Finding the right biaxial strain in the (0001) plane for a target minimum direct gap of Cd5Te4Se (R3m)

Using PBEsol in VASP, we search for the biaxial strain in the (0001) plane that gives Cd5Te4Se (R3m) a minimum direct gap of 0.296 eV, within a tolerance of 0.005 eV. Keep in mind that the runs are limited to -1.6, -0.8, 0, +0.8 and +1.6 %.

At +0.8 %, the first result is 0.367 eV.

That is too high, and one run cannot tell us which way to go, so we try +1.6 % next. It gives 0.390 eV.

From a linear estimate, the target should lie near -1.67 %. The closest setting available is -1.6 %, giving 0.297 eV.

That meets the target, so we stop after three runs.